Which biaxial strain in the (001) plane brings the density of ZrMo2 (cubic Laves) to 8.844 g/cm³ within 0.010 g/cm³? PBEsol runs in the unnamed plane-wave code decide it. Settings other than -0.8, 0, +0.8 and +1.6 % cannot be run.

Run 1, at -0.8 %, gives 8.864 g/cm³.

Because stretching a crystal usually lowers its density and the current value is too high, 0 % is tried next. It gives 8.808 g/cm³.

Between -0.8 % and 0 % the result crosses the target of 8.844 g/cm³, but both miss the tolerance, and there is no setting between them. Best result: 8.864 g/cm³, for -0.8 %. A straight line between the two reaches the target near -0.51 %.